We search 16 crystals of two elements for a minimum optical phonon frequency of 72 cm⁻¹, allowing 9 cm⁻¹. The minimum optical phonon frequency of each candidate is computed separately with r2SCAN+D4 in the unnamed plane-wave code.

The known mean atomic mass of all candidates is listed in the following table.

```json
[
  {"candidate": "SiO2", "structure": "P4_2/mnm", "mean atomic mass (u)": 20.03},
  {"candidate": "Si3N4", "structure": "P6_3/m", "mean atomic mass (u)": 20.04},
  {"candidate": "GaP", "structure": "R-3m", "mean atomic mass (u)": 50.35},
  {"candidate": "Sb2Te3", "structure": "R-3m", "mean atomic mass (u)": 125.26},
  {"candidate": "GaSe", "structure": "P6_3/mmc", "mean atomic mass (u)": 74.35},
  {"candidate": "SiS2", "structure": "Ibam", "mean atomic mass (u)": 30.74},
  {"candidate": "CaCl2", "structure": "Pnnm", "mean atomic mass (u)": 36.99},
  {"candidate": "CaBr2", "structure": "Pnnm", "mean atomic mass (u)": 66.63},
  {"candidate": "MgSe", "structure": "R3m", "mean atomic mass (u)": 51.64},
  {"candidate": "La2O3", "structure": "P-3m1", "mean atomic mass (u)": 65.16},
  {"candidate": "CaF2", "structure": "fluorite", "mean atomic mass (u)": 26.02},
  {"candidate": "GaSe", "structure": "R3m", "mean atomic mass (u)": 74.35},
  {"candidate": "BN", "structure": "wurtzite", "mean atomic mass (u)": 12.41},
  {"candidate": "CaI2", "structure": "Pnnm", "mean atomic mass (u)": 97.96},
  {"candidate": "B2Te5", "structure": "I4/m", "mean atomic mass (u)": 94.23},
  {"candidate": "GaSe", "structure": "Pnnm", "mean atomic mass (u)": 74.35}
]
```

Earlier results for crystals of two elements show that those with a higher mean atomic mass mostly have a lower minimum optical phonon frequency. This guides the choice of candidates.

The first result, for Si3N4, is 184 cm⁻¹. Too high. The next choice is GaP, whose mean atomic mass of 50.35 u is higher, and its result is 76 cm⁻¹. That meets the target of 72 cm⁻¹ within the tolerance. The search ends here, after two runs.